# Screening crystals that contain germanium for a wanted value of the minimum direct gap

The minimum direct gap is to be calculated with HSE06@PBE in GPAW 26.7.0, one crystal at a time, until one of 11 crystals that contain germanium is found with a value of 3.1 eV, within 0.1 eV. Before these calculations, the crystal structures had been relaxed with LDA.

As a guide, the mean atomic mass of each candidate, already known, is listed in the following table.

```
candidate         mean atomic mass (u)
SiGeN2O (Cm)                      28.9
Si4GePbN8 (R3m)                   36.0
Mg2SiGeN4 (Pc)                    25.7
SiGeN2O (Cc)                      28.9
SiGe (R-3m)                       50.4
Hf2SiGeO8 (C2/m)                  48.8
SiGeSn2O8 (C2/m)                  38.8
Ge2SiN4 (Pm)                      32.8
Ge5SnN8 (I-4)                     42.4
Si3GeO8 (P3m1)                    23.7
Ge3N4 (Fd-3m)                     39.1
```

Earlier results for crystals that contain germanium show that those with a higher mean atomic mass mostly have a smaller minimum direct gap. This guides the choice of the next candidate.

1. The first candidate is Si3GeO8, with a minimum direct gap of 6.8 eV.
2. Since the value is too high, the next crystal should have a higher mean atomic mass. The choice is Ge5SnN8, at 42.4 u, and it yields 3.0 eV.

That is within the tolerance, so this is the crystal the search was meant to find.